# On the strain along [010] under uniaxial stress required for a prescribed mean nearest-neighbour distance of Mo4Te2Se5S (Pm)

The question addressed here is at which strain along [010] under uniaxial stress the mean nearest-neighbour distance of Mo4Te2Se5S (Pm) reaches 2.528 Å, within 0.001 Å. It is answered by PBE+D3(BJ) calculations in GPAW. The set of settings at which runs are possible is limited to -2.25, -1.5, -0.75 and 0 %.

The search begins at −2.25 %, where the value is 2.519 Å. The current value is too low. It is known that stretching a crystal usually moves its atoms apart. The search therefore moves to −1.5 %, which yields 2.522 Å.

From a linear estimate based on the last two runs, the target lies at about 0.00 %. The next run is therefore made at 0 %, the nearest available setting, and gives 2.527 Å. This value meets the target of 2.528 Å within the tolerance, and no further run is needed.